To establish the pressure that gives Cs2O (R-3m) a lattice parameter a of 4.01 Å, within 0.01 Å, a series of PBEsol calculations is run in Quantum ESPRESSO. Calculations are available only at 0, 1.5, 3 and 4.5 GPa.

The first run, at 0 GPa, gives 4.10 Å. So far the result is too high. It is known that pressure usually shortens the lattice parameters. The search therefore moves to 1.5 GPa, and the result there is 4.01 Å. This is within the tolerance of the target, and the search ends here.